At which share of Ba replaced by Sr does BaTiO3 (cubic perovskite) have a mean nearest-neighbour distance of 2.1333 Å? We accept a deviation of 0.0020 Å. The calculations use rigid-ion Morse in LAMMPS 22 Jul 2025. You can run the calculation at 0, 33.3, 66.7 and 100 %, but at no other setting.

The first run is at 100 %. It gives 2.1238 Å. Our first run took an end setting. The value came out too low. So we can only move in one direction. We try 66.7 % and get 2.1335 Å. We are close enough to 2.1333 Å now, so we stop. In total we made two runs.